# Choosing among crystals of space group P31m by their bulk moduli

We search 13 crystals of space group P31m for a bulk modulus of 132 GPa, allowing 8 GPa. The candidates are calculated one after another with PET-MAD-S 1.6, using UPET 0.3.1. We begin from earlier calculations, which give the following mean nearest-neighbour distance for the candidates.

```
candidate,mean nearest-neighbour distance (Å)
Al2Ga3InP3N3,2.0743
Zn5CdTe3Se3,2.5250
TiWN,2.0680
Al2Ga3InN6,1.9301
Mg3Cd3TeSe2S3,2.5248
SiGe6Sn5,2.5496
AlGa3In2N6,1.9502
Ta4CN,2.1612
Mg6SeS5,2.4614
AlGa5As6,2.4552
AlB5P5N,1.8407
YIn5N6,2.1705
AlB2Sb3P6,2.2142
```

The choice is guided by earlier results for crystals of space group P31m, in which a larger mean nearest-neighbour distance mostly comes with a lower bulk modulus.

First, AlB2Sb3P6 is calculated. The result is 43 GPa. Since the value is too low, we choose Al2Ga3InN6, whose mean nearest-neighbour distance is smaller, at 1.9301 Å. Its result is 186 GPa. A straight line through the last two results puts the target at a mean nearest-neighbour distance of about 2.0374 Å. Among the remaining candidates, TiWN comes nearest, with 2.0680 Å, and gives 251 GPa. For TiWN, the value went the wrong way, contrary to the rule of thumb. The mean nearest-neighbour distance clearly does not decide everything, and we go on. Since the value is too high, we choose YIn5N6, whose mean nearest-neighbour distance is larger, at 2.1705 Å. Its result is 130 GPa. Its value matches the target of 132 GPa within the tolerance, and the search stops after four runs.